# Screening antimony-doped crystals for substitution energy

Which of 9 antimony-doped crystals has a substitution energy of 8.114 eV, within 0.300 eV? The substitution energy is calculated with HSE06 in the unnamed plane-wave code, one candidate at a time. The following values of distance to the site's neighbours come from earlier calculations on the candidates.

| candidate | crystal structure | defect | mean distance to neighbours (Å) |
|---|---|---|---|
| Fe | fcc | Sb-doped, cell of 27 atoms | 2.69 |
| ZrO2 | P2_1/c | Sb-doped, cell of 48 atoms | 2.20 |
| HfN | rock salt | Sb-doped, cell of 54 atoms | 2.31 |
| MgZn6Te2Se5 | R3m | Sb-doped, cell of 42 atoms | 2.99 |
| Cu2GeSe2S | Imm2 | Sb-doped, cell of 30 atoms | 2.64 |
| In2S3 | R-3c | Sb-doped, cell of 40 atoms | 2.84 |
| MgCd2Hg2Te5 | I-4m2 | Sb-doped, cell of 30 atoms | 2.74 |
| GaN | wurtzite | Sb-doped, cell of 36 atoms | 2.25 |
| Ba2Nb5O9 | P4/mmm | Sb-doped, cell of 32 atoms | 2.29 |

For antimony-doped crystals, earlier results link the distance to the site's neighbours to the substitution energy: where the distance to the site's neighbours is larger, the substitution energy is mostly lower. The choice of candidates follows this.

Sb-doped In2S3 comes first and gives a substitution energy of 2.718 eV. This is too low, so a crystal with a smaller distance to the site's neighbours is next: Sb-doped HfN, at 2.31 Å. It gives 7.692 eV. The target lies above this value, so Sb-doped GaN, at a smaller distance to the site's neighbours of 2.25 Å, is calculated next: 5.023 eV. With Sb-doped GaN, the result moves the wrong way despite the rule of thumb, so the distance to the site's neighbours does not explain everything. The search proceeds. Since the value is below the target, Sb-doped ZrO2 is chosen for its smaller distance to the site's neighbours of 2.20 Å. Its result is 8.190 eV. The search ends with this crystal, which meets the target of 8.114 eV after four runs.